The following question is considered: at which biaxial strain in the (0001) plane is a density of 7.06 g/cm³ obtained for ZrHfTe2Se2 (P-3m1), within 0.02 g/cm³? It is answered by calculations with rev-vdW-DF2 in Quantum ESPRESSO 7.5. The settings open to calculation are restricted to -1.5, 0, +1.5 and +3 %.

The first run, at +1.5 %, gives 6.73 g/cm³.

Because the current result is too low and stretching a crystal usually lowers its density, the search proceeds to 0 %. The value found there is 6.89 g/cm³.

From a straight line through the two most recent results, the target is expected at about -1.6 %. At -1.5 %, the closest setting available, 7.06 g/cm³ is obtained.

Since this falls within the tolerance, the search is complete, three runs having been made.

All runs described in the preceding paragraphs are collected in the following table, in the order in which they were performed.

```
strain (%)  density (g/cm³)
1.5                    6.73
0                      6.89
-1.5                   7.06
```